# Screening crystals that contain indium for a given Debye temperature

Which of 14 crystals that contain indium has a Debye temperature of 122 K, within 10 K? The Debye temperature is calculated with PET-MAD-S 1.6 in UPET 0.3.1, one candidate at a time.

Earlier calculations give the mean nearest-neighbour distance of each candidate. The table lists these values.

| candidate | structure | mean nearest-neighbour distance (Å) |
|---|---|---|
| YAl3In4N8 | Cm | 2.00 |
| CuInS2 | P-4m2 | 2.36 |
| In5As4P | R3m | 2.61 |
| ScInAg2S4 | I-4 | 2.48 |
| AlIn3As4 | P-43m | 2.54 |
| InAlSb2 | R3m | 2.71 |
| AlIn4Sb2As3 | Cm | 2.61 |
| YScInN3 | Imm2 | 2.30 |
| Ga3In3SbAs5 | Cm | 2.54 |
| AlInSe3 | R32 | 2.60 |
| In2AsP | Pm | 2.58 |
| In6Se7 | P2_1/m | 2.72 |
| InHgPt | P3m1 | 2.78 |
| GaIn3N4 | P-43m | 2.04 |

In earlier results for crystals that contain indium, the mean nearest-neighbour distance and the Debye temperature mostly move in opposite directions. A larger mean nearest-neighbour distance thus points to a lower Debye temperature. This guides the choice.

For AlIn3As4, the first candidate, the Debye temperature is 259 K. Too high. The next candidate should have a larger mean nearest-neighbour distance. InHgPt, at 2.78 Å, gives 126 K. This crystal meets the target of 122 K. No more candidates need testing.